Task: find the biaxial strain in the (001) plane at which the strain normal to the plane of TaIrTe4 (Pmn2_1) reaches 1.0 %, within 0.2 %. Calculations with MACE-MPA-0+D3(BJ) in MACE 0.3.16 answer this. The available settings are -2, -1, +1 and +2 %, and nothing in between can be run.

The first run, at +2 %, gives −1.8 %. So far the result is too low, and a crystal that is stretched in a plane usually gets thinner across it. That points to −1 %, which gives 0.9 %. Close enough to 1.0 %. The search stops after two runs.